## Search over biaxial strain in the (001) plane for a wanted strain normal to the plane of MgCuSb (half-Heusler)

Using SIESTA with AM05, the search determines the biaxial strain in the (001) plane at which the strain normal to the plane of MgCuSb (half-Heusler) equals −1.183 %, within a tolerance of 0.100 %. Runs are possible only at the following settings: -1.5, -0.75, +0.75 and +1.5 %.

A first calculation at −0.75 % yields 0.646 %. It is known that a crystal that is stretched in a plane usually gets thinner across it. With the value so far too high, the workflow continues on the side this indicates and calculates +1.5 %, which yields −1.239 %. With this, the target of −1.183 % is met within the tolerance, and no further runs are needed.